Which of the crystals with the zinc-blende structure has the elastic constant C11 we want

Which of these 12 crystals with the zinc-blende structure has an elastic constant C11 of 174.3 GPa, within 5.0 GPa? We find out by running WC in SIESTA 5.4.2 on one candidate at a time. From earlier calculations we already have the mean nearest-neighbour distance of each candidate, and we put them in a table.

```
candidate	mean nearest-neighbour distance (Å)
InSb	2.84
HfC	2.17
SnC	2.20
AlP	2.38
MgO	1.99
GaAs	2.47
InP	2.56
CdSe	2.63
ZnO	1.97
InAs	2.65
ZrC	2.19
AgI	2.79
```

For crystals with the zinc-blende structure, earlier results tell us something useful: when the mean nearest-neighbour distance is larger, the elastic constant C11 is mostly lower. So we let the mean nearest-neighbour distance steer the search. We begin with AgI and get 40.1 GPa. Since we're below the target, we try ZnO, with its smaller mean nearest-neighbour distance of 1.97 Å. It gives 171.2 GPa. That matches what we want, so this crystal is our answer.